The question here is the share of Nb replaced by Zr at which BaNb2PbO6 (P4/mmm) attains a volume per atom of 14.457 Å³, within 0.050 Å³, and it is answered by calculations with PBEsol in Quantum ESPRESSO. Runs could be performed at 0, 25, 50, 75 and 100 % and at no other settings.

A first calculation at 0 % gives 13.371 Å³. With the first run placed at the extreme end of the range and its result too low, the search could only move in one direction. 25 % was therefore tried next, giving 13.630 Å³. Continuing in the same direction to 75 % gives 14.171 Å³, since the last step did not go far enough. Further along, at 100 %, the value becomes 14.431 Å³, the previous step having been too short. Since this is within the tolerance of the target value, the search was complete after four runs.